The task is to determine the biaxial strain in the (0001) plane that brings the strain normal to the plane of MgZnSe2 (P3m1) to −1.17 % ± 0.10 %, by calculations with PBEsol in VASP. The accessible settings are limited to -1.6, -0.8, +0.8 and +1.6 %.

A first calculation at −0.8 % yields 0.62 %.

It is established that a crystal that is stretched in a plane usually gets thinner across it. With the value so far too high, the search continues at +1.6 %. The result is −1.23 %. This is within the tolerance, and the search ends.